## Biaxial strain in the (111) plane required for a target density in BeTe (zinc blende)

Target: a density of 5.362 g/cm³ for BeTe (zinc blende), within 0.010 g/cm³. Parameter: biaxial strain in the (111) plane. Method: GFN1-xTB in tblite. Runs are limited to -0.8, 0, +0.8 and +1.6 %.

The search starts at +0.8 %, with a result of 5.228 g/cm³. So far the value is too low. It is known that stretching a crystal usually lowers its density. The next setting is therefore -0.8 %, which gives 5.363 g/cm³. This meets the target of 5.362 g/cm³ within the tolerance, and the search stops here. For exactly 5.362 g/cm³, interpolation between the runs gives a setting of about -0.788 %.